We look for the pressure at which Hf2S (P6_3/mmc) has a lattice parameter a of 3.3643 Å. A deviation of up to 0.0070 Å is accepted. The calculations use PBE in CP2K. Calculations are available only at 0, 4, 8 and 12 GPa.

The first run is at 0 GPa. It gives 3.3834 Å. The last value was too high. It is known that pressure usually shortens the lattice parameters. We therefore try 4 GPa. With this setting the result is 3.3465 Å. Between 0 GPa and 4 GPa the result passes the target of 3.3643 Å. Neither of these neighbouring settings lands within the tolerance. There is no further setting between them. The closest is 4 GPa, giving 3.3465 Å. Linear interpolation places the target at about 2.1 GPa.